The task was to find the strain along [100] under uniaxial stress that brought the mean nearest-neighbour distance of SrCaZrTiO6 (I-4) to 2.0536 Å, within 0.0008 Å. Calculations were done with LDA in the unnamed code. Only the settings -2, -1, 0, +1 and +2 % were accessible to the calculations.

The search began at -2 %, with a result of 2.0482 Å.

Because stretching a crystal usually moves its atoms apart, and the value so far was too low, we moved to -1 %. It gave 2.0523 Å.

The last step went the right way but not far enough, so the next run was at +1 %. It gave 2.0563 Å.

A straight line through the last two runs reached the target at about -0.3 %. The nearest available setting was 0 %, which gave 2.0561 Å.

The search ended without a match. -1 % and 0 % were adjacent settings whose results bracketed 2.0536 Å, yet both fell outside the tolerance. -1 % came closest with 2.0523 Å. Linear interpolation put the target at roughly -0.7 %.